Among 11 crystals of the CdI2 type, one with a minimum optical phonon frequency of 108 cm⁻¹, within 4 cm⁻¹, is sought. Candidates are calculated one at a time with PET-MAD-S 1.6 in UPET. Earlier calculations give the mean nearest-neighbour distance of each candidate, as listed in the table below.

<table>
<tr><th>candidate</th><th>mean nearest-neighbour distance (Å)</th></tr>
<tr><td>Cu2Ir</td><td>2.553</td></tr>
<tr><td>In2Cu</td><td>2.694</td></tr>
<tr><td>Al2Sn</td><td>2.876</td></tr>
<tr><td>Cu2Ru</td><td>2.547</td></tr>
<tr><td>Al2Ge</td><td>2.813</td></tr>
<tr><td>Ta2C</td><td>2.193</td></tr>
<tr><td>Al2Pb</td><td>2.914</td></tr>
<tr><td>WMo2</td><td>2.740</td></tr>
<tr><td>Al2Ni</td><td>2.453</td></tr>
<tr><td>Mg2Pb</td><td>3.157</td></tr>
<tr><td>RhTe2</td><td>2.659</td></tr>
</table>

Among crystals of the CdI2 type, a larger mean nearest-neighbour distance has mostly come with a lower minimum optical phonon frequency in earlier results, which guides the selection. The search starts with Mg2Pb, which gives 63 cm⁻¹. Since the result is too low, Al2Pb is taken next, with its smaller mean nearest-neighbour distance of 2.914 Å. It gives 19 cm⁻¹. Against expectation from the mean nearest-neighbour distance, the result for Al2Pb lies further from the target. Further candidates follow. Since the result is too low, Al2Ni is taken next, with its smaller mean nearest-neighbour distance of 2.453 Å. It gives 189 cm⁻¹. A straight line through the last two results puts the target at a mean nearest-neighbour distance of about 2.673 Å. Of the crystals left, RhTe2 comes nearest, at 2.659 Å, and gives 104 cm⁻¹. This crystal matches the target, and the search ends here.